Looking for the share of Te replaced by S that gives MgTe (wurtzite) a lattice parameter b of 7.822 Å (within 0.050 Å). Using PET-MAD-S 1.6 in UPET. We can compute at 0, 25, 50, 75 and 100 % and at no other settings.

Run 1, at 100 %, gives 6.974 Å.

Too low at the first run, which sat at the edge of the settings. So we can only go one way. The next run uses 50 %. Result: 7.447 Å.

A line through the last two points hits the target near 10 %. Closest option is 0 %. Got 7.920 Å.

The target sits between 0 % and 50 %. So 25 % next. Value: 7.666 Å.

No setting meets the target. The target of 7.822 Å lies between the results for 0 % and 25 %. Neither result is within the tolerance. The closest is 0 %, with 7.920 Å. A straight line between the two results reaches 7.822 Å at about 10 %.

All runs so far, in the order they were made:

```
share replaced (%)  b (Å)
100                 6.974
50                  7.447
0                   7.920
25                  7.666
```